Calculations with VASP 6.6.1, using PBE, are performed candidate by candidate in order to find which of 13 crystals of the CdI2 type has a density of 4.88 g/cm³, within 0.30 g/cm³. Each candidate's mean atomic mass is known from the outset and appears in the table that follows.

```
candidate  mean atomic mass (u)
BaY2                        105
AlGa2                        55
PbH2                         70
Pr2B                         98
La2Ir                       157
ScAl2                        33
K2Au                         92
Ni2Pt                       104
Bi2O                        145
La2Os                       156
PdTe2                       121
LiHg2                       136
CrF2                         30
```

In earlier results for crystals of the CdI2 type, the mean atomic masses and densities have mostly risen together, a higher mean atomic mass usually meaning a higher density. The selection follows this pattern. Starting with Ni2Pt, one obtains a density of 13.51 g/cm³. As the result exceeds the target, the next candidate should have a lower mean atomic mass. CrF2, with 30 u, yields 3.26 g/cm³. Joining the last two results by a straight line suggests a mean atomic mass near 42 u. Among those left, ScAl2 (33 u) is the nearest and gives 2.84 g/cm³. Against expectation, ScAl2 lies further from the target than before, which shows that the mean atomic mass alone does not decide the outcome. We proceed with the search. To raise the result, a candidate with a higher mean atomic mass is needed, and AlGa2 (55 u) is calculated next, giving 5.03 g/cm³. After four runs, AlGa2 is found to meet the target of 4.88 g/cm³, with 5.03 g/cm³.